## Search for the pressure that yields a specified volume per atom in YScTi2O6 (P3m1)

For YScTi2O6 (P3m1), the pressure is sought at which a volume per atom of 11.26 Å³ is obtained, with a tolerance of 0.02 Å³. All runs were carried out with SevenNet-0 in SevenNet. Runs can be carried out at 0, 1.5, 3, 4.5 and 6 GPa and at no other settings.

The search is started at 4.5 GPa, which yields 11.05 Å³. Because pressure lowers the volume per atom, and the current value is too low, the search was moved to 1.5 GPa. There, 11.27 Å³ was obtained. Since the deviation from 11.26 Å³ is within the tolerance, this setting was accepted and the search was terminated after two runs. An interpolation between the runs places the exact value of 11.26 Å³ at about 1.64 GPa.